### Selecting one of the crystals of the CdI2 type by maximum zone-centre phonon frequency without LO shift

This section records a search among 10 crystals of the CdI2 type for one with a maximum zone-centre phonon frequency without LO shift of 333.9 cm⁻¹, within 10.0 cm⁻¹. Each candidate was calculated in turn with r2SCAN+D3(BJ) in VASP. Earlier calculations give the mean nearest-neighbour distance of all candidates, as listed below.

\begin{tabular}{lr}
\hline
candidate & mean nearest-neighbour distance (Å) \\
\hline
HfO2 & 2.09 \\
HfSe2 & 2.66 \\
GeO2 & 1.91 \\
NiSe2 & 2.38 \\
PtS2 & 2.39 \\
SiTe2 & 2.71 \\
TiSe2 & 2.55 \\
TaO2 & 2.07 \\
HfS2 & 2.53 \\
HfTe2 & 2.88 \\
\hline
\end{tabular}

For crystals of the CdI2 type, earlier results indicate that a larger mean nearest-neighbour distance mostly goes with a smaller value of maximum zone-centre phonon frequency without LO shift, and I chose the candidates with this in mind. A first run for TiSe2 gives 308.1 cm⁻¹. Too low, so I looked for a smaller mean nearest-neighbour distance and took PtS2 (2.39 Å). The result is 345.2 cm⁻¹. That is too high, so I turned next to a crystal with a larger mean nearest-neighbour distance: HfS2, whose mean nearest-neighbour distance is 2.53 Å. It gives 338.9 cm⁻¹. So this is the crystal that the search was meant to find, reached after three runs.